Runs with vdW-DF-C09 in SIESTA search for the pressure that brings the density of TiSe2 (CdI2 type) to 5.551 g/cm³, within 0.020 g/cm³. Runs are possible only at 0, 1, 2 and 4 GPa.

The first run, at 0 GPa, gives 5.437 g/cm³. Current value: too low. It is known that pressure raises the density. Accordingly, 2 GPa comes next and gives 5.653 g/cm³. From the last two runs, a linear estimate gives roughly 1.1 GPa. 1 GPa is the nearest setting on offer, and it yields 5.551 g/cm³. This lies within the tolerance. Done in three runs.